# Selection among crystals of space group Cm that contain sulfur by bulk modulus

Among 16 crystals of space group Cm that contain sulfur, one with a bulk modulus of 47.81 GPa, within 1.00 GPa, is sought. Calculations use PBEsol in VASP, one candidate per run. Candidate volumes per atom from earlier calculations are tabulated below.

| candidate | volume per atom (Å³) |
|---|---|
| Cd4Te3S | 31.7 |
| Na2In2SeS3 | 21.5 |
| CuAg2SeC3S2N3 | 20.7 |
| Cd4Te2SeS | 30.2 |
| MgCdSeS | 25.4 |
| Mg2ZnHgS4 | 22.4 |
| Y2Tl2Te3S | 30.9 |
| Cd3HgS4 | 25.0 |
| Ga4Te2Se3S | 27.4 |
| ZnCd3Te2SeS | 28.6 |
| MgCd3Se2S2 | 25.9 |
| Na2HgSnSe3S | 26.7 |
| Zn3Al3AsP2S3 | 20.2 |
| MgZnCd2S4 | 22.8 |
| Cd2SeS | 26.5 |
| Cd3TeSeS | 28.8 |

Earlier results for crystals of space group Cm that contain sulfur show that a larger volume per atom mostly goes with a lower bulk modulus. This guides the choice among crystals of space group Cm that contain sulfur. First run: Mg2ZnHgS4, giving 62.33 GPa. The last value is too high. Moving to a larger volume per atom, the next candidate is Cd2SeS, with 26.5 Å³. It gives 56.42 GPa. To bring the value down, a crystal with a larger volume per atom is taken: Cd3TeSeS, at 28.8 Å³. Its result is 50.90 GPa. From a straight line through the two latest results, the target corresponds to a volume per atom of about 30.1 Å³. The next candidate is Cd4Te2SeS, at 30.2 Å³, with a result of 47.28 GPa. This crystal is the one sought. The search is complete.